Selection of crystals of space group P4/mmm with a given elastic constant C44

This section looks for an elastic constant C44 of 42.1 GPa, to within 3.0 GPa, among 16 crystals of space group P4/mmm. The elastic constant C44 of each candidate is computed separately with EAM in LAMMPS 22 Jul 2025. For each candidate, the volume per atom from earlier calculations is given in the table.

```
candidate  volume per atom (Å³)
Fe3Ni4Pt                 11.291
Fe5Co2Ni3                11.359
CoNi9Pt2                 11.264
CoCu6Ag                  12.624
Ta2Al5Cu                 16.092
Fe2CoPt5                 13.403
Fe2CoNi5                 11.123
Al6CuAg                  16.128
Fe3Co2Ni                 11.424
Co7Pd6Pt                 13.124
Fe2Pd9Pt                 14.220
Ti2NiW                   15.592
Fe2CoPd5                 13.656
Fe6Pd5Pt                 13.262
Fe6CoPd5                 13.079
Al5Co                    15.658
```

For crystals of space group P4/mmm, earlier results indicate that the elastic constant C44 is mostly lower where the volume per atom is larger. The choice of candidates follows this. A first calculation for Fe2CoPt5 gives 96.9 GPa. The result exceeds the target. The next candidate therefore has a larger volume per atom: Al6CuAg (16.128 Å³), which gives 43.4 GPa. This crystal meets the target of 42.1 GPa within the tolerance, and the search stops.